Question: which of 9 crystals of space group Pm has a longitudinal speed of sound of 4.08 km/s, within 0.10 km/s? The longitudinal speed of sound is calculated one candidate at a time with PBEsol in VASP 6.6.1.

From earlier calculations, the mean nearest-neighbour distance of each candidate is known:

| candidate | mean nearest-neighbour distance (Å) |
|---|---|
| ZnCd3Te2SeS | 2.555 |
| Mg3CdO4 | 1.993 |
| In4AsP3 | 2.554 |
| Al3GaSb4 | 2.659 |
| AlGa2InSb4 | 2.672 |
| Al4AsP3 | 2.378 |
| Al3GaSb3P | 2.520 |
| Si4GeSnN8 | 1.762 |
| Ga4AsP3 | 2.362 |

Earlier results for crystals of space group Pm show that those with a larger mean nearest-neighbour distance mostly have a lower longitudinal speed of sound. This guides the choice of the next candidate. Starting with Mg3CdO4: 6.43 km/s. Too high. Al4AsP3, whose mean nearest-neighbour distance is 2.378 Å, is larger in mean nearest-neighbour distance and gives 7.17 km/s. The result for Al4AsP3 moved away from the target, against the rule of thumb. Mean nearest-neighbour distance is not all that counts. The search continues. To bring the value down, AlGa2InSb4 is chosen for its larger mean nearest-neighbour distance (2.672 Å). Result: 4.04 km/s. This crystal is the one that was looked for, and the search ends.